### Crystals that contain platinum: selection by transverse speed of sound

The aim is to find, among 8 crystals that contain platinum, one with a transverse speed of sound of 3.244 km/s to within 0.070 km/s. Candidates are calculated one after another using PET-OMat-S in UPET 0.3.1. Values of the volume per atom, taken from earlier calculations, are shown for every candidate in the table.

```
candidate	structure	volume per atom (Å³)
MnFe2Ni5Pt4	Pmmm	12.932
NiPt	P4/mmm	13.316
NiPt3As8	R-3	18.000
Mn2Co5Pt	P4/mmm	11.404
In2Pt	I4/mcm	21.124
AlPt4	I4/m	15.338
Co2NiPtSi4	Pm	12.775
Hf4PtSnC4	P3m1	17.696
```

Previous results show a trend within crystals that contain platinum: a larger volume per atom mostly goes with a lower transverse speed of sound. The search uses this to choose.

1. For the first candidate, Hf4PtSnC4, the transverse speed of sound comes out as 1.704 km/s.
2. The value is below the target. Moving to a smaller volume per atom, the search turns to Co2NiPtSi4 (12.775 Å³), which gives 3.200 km/s.

With this value inside the tolerance, the search is complete after two runs.